Exercise: at which biaxial strain in the (010) plane does the minimum direct gap of Si2N2O (Cmc2_1) reach 5.30 eV, within 0.05 eV? Calculations with PBEsol in ABINIT 10.8.3 answer this. The geometries come from an earlier relaxation with another method, PBE. The search is restricted to -3, -1.5, 0, +1.5 and +3 %, since no other settings can be run.

At 0 %, the first run gives 4.83 eV. The value is below the target, but one point gives no direction. A second run at -1.5 % gives 5.08 eV. A straight line through the last two runs reaches the target at about -2.8 %. The nearest available setting is -3 %, which gives 5.31 eV. The result meets the target 5.30 eV within the tolerance, so no further run is needed.